Target: a Fermi velocity of 6.332 ×10⁵ m/s for CuW (R-3m), within 0.030 ×10⁵ m/s. Calculations with PBE in FLEUR MaX-R8.1 search over biaxial strain in the (0001) plane. Before these calculations, each structure was relaxed with PBEsol. Runs can be made at -2.25, -1.5, -0.75 and 0 % and at no other settings.

The first run, at -1.5 %, gives 6.173 ×10⁵ m/s. The value falls short of the target, and the right direction is not yet clear. At 0 %, the result is 5.834 ×10⁵ m/s.

The last two runs, joined by a straight line, point to about -2.20 %. -2.25 % is the closest available and gives 6.343 ×10⁵ m/s. That is close enough to 6.332 ×10⁵ m/s, within tolerance, so no further run is made.